Sought: which of 13 films that contain titanium has a minimum direct gap of 2.54 eV, within 0.10 eV. The minimum direct gap is calculated with PBE in SIESTA, one candidate at a time.

Earlier calculations give the following values of mean nearest-neighbour distance for the candidates.

\begin{tabular}{lrrr}
\hline
candidate & crystal structure & film & mean nearest-neighbour distance (Å) \\
\hline
HfTiO4(100) & Pmn2\_1 & 5.8 Å & 1.849 \\
Ti3Se2O4(001) & – & 7 Å, Se at the surface & 2.049 \\
TiO2(10-11) & P3\_121 & 3.9 Å & 1.881 \\
Zr3Ti2O10(100) & – & 9 Å, Ti at the surface & 1.980 \\
TiSnSe4(110) & Imma & 10.6 Å & 2.559 \\
TiC(110) & zinc blende & 14.9 Å & 2.021 \\
Hf2Ti2SeO7(100) & – & 8 Å, Se at the surface & 1.963 \\
Ti3S2O4(001) & – & 7 Å, S at the surface & 2.022 \\
ZrTiO4(001) & P2/c & 10.2 Å & 1.937 \\
MgTiNi2Bi2(11-20) & R3m & 4.3 Å & 2.447 \\
TiS2(001) & Fd-3m & 9.6 Å & 2.345 \\
TiSnS4(110) & Imma & 5.1 Å & 2.379 \\
Hf2Ti2SO7(100) & – & 8 Å, S at the surface & 1.951 \\
\hline
\end{tabular}

Among films that contain titanium, a larger mean nearest-neighbour distance has mostly gone with a smaller minimum direct gap in earlier results. The choice is guided by this.

TiSnSe4(110) is calculated first. Its minimum direct gap comes out as 0.45 eV. To bring the result up, Ti3Se2O4(001) is calculated next, with a smaller mean nearest-neighbour distance of 2.049 Å. It gives 0.60 eV. Since the last value falls short of the target, a candidate with a smaller mean nearest-neighbour distance is chosen. HfTiO4(100) (1.849 Å) gives 4.05 eV. A straight line through the last two results puts the target at a mean nearest-neighbour distance of about 1.937 Å. Of those left, ZrTiO4(001) comes nearest (1.937 Å) and gives 2.31 eV. The result is too low, so a crystal with a smaller mean nearest-neighbour distance is taken next: TiO2(10-11), with 1.881 Å. It gives 2.58 eV. The target is met by TiO2(10-11), at 2.58 eV. The search ends after five runs.